Locating the pressure that yields the required elastic constant C44 in ZnPt (P4/mmm)

To find the pressure giving ZnPt (P4/mmm) an elastic constant C44 of 80 GPa (tolerance 1 GPa), a series of PET-OMAD-S calculations was carried out in UPET. Runs can be carried out at 0, 2.5, 5 and 7.5 GPa, and nowhere in between.

Starting at 7.5 GPa, the result is 98 GPa.

A value above the target from the first run, taken at an end of the range, leaves only one direction open. Next in that direction is 2.5 GPa, with a result of 86 GPa.

A straight line through the last two runs reaches the target at about 0.0 GPa. The nearest available setting is 0 GPa, which gives 80 GPa.

This meets the target within the tolerance, so the search is complete after three runs.